### Finding a suitable volume per atom among crystals that contain zinc

We have 13 crystals that contain zinc and want one with a volume per atom of 21.33 Å³, within 0.50 Å³. The volume per atom is calculated for one candidate at a time, with LDA using SIESTA 5.4.2.

For each candidate we already know the mean atomic mass, as the following table shows.

```
candidate             mean atomic mass (u)
MgZnHgS3 (P3m1)                      64.41
MgZnCl4 (C2/m)                       38.58
ZnBe3O4 (Pm)                         19.55
ZnNi (P4/mmm)                        62.04
LiZnN (half-Heusler)                 28.78
NaZnCO3F (P-6m2)                     23.91
Li2ZnGeSe2S2 (Fmm2)                  46.74
Zn5HgTe6 (Pm)                       107.76
ZnSiN2 (P3m1)                        30.37
ZrZn2 (cubic Laves)                  73.99
Zn2Ga2Se5 (P-3m1)                    73.90
MgZn3O4 (Cm)                         35.56
Sr2ZnN2 (I4/mmm)                     53.73
```

Earlier results for crystals that contain zinc show that those with a higher mean atomic mass mostly have a larger volume per atom, and this guides the choice of candidates.

We begin with ZnSiN2. Its volume per atom comes out as 10.18 Å³. As the value falls short of the target, a crystal with a higher mean atomic mass is chosen next. This is ZrZn2, at 73.99 u, and the result is 15.30 Å³. That is too low, so the next candidate should have a higher mean atomic mass: Zn5HgTe6, at 107.76 u. It gives 28.99 Å³. After three runs, it is worth taking stock. The rule behind the search, together with the values computed so far, places the wanted mean atomic mass between 73.99 u and 107.76 u. None of the candidates left to try has a value in that interval, so the search stops at this point. Of the crystals computed, ZrZn2 came closest, at 15.30 Å³.